**Share of Ga replaced by Al and the formation energy of MgGa4CdO8 (F-43m)**

Calculations with PBEsol in VASP 6.6.1 show at which share of Ga replaced by Al the formation energy of MgGa4CdO8 (F-43m) comes to -2.3623 eV/atom, within 0.0400 eV/atom. The available settings are 0, 25, 50, 75 and 100 %. No others can be used.

A first run at 25 % gives -2.1836 eV/atom. This is too high. One run does not show which way to go. So a second run is made at 0 %. It gives -1.9819 eV/atom. By a linear estimate from the last two runs, the target lies near 47 %. The closest setting is 50 %. Its result is -2.3877 eV/atom. The value falls within the tolerance. The search took three runs in all.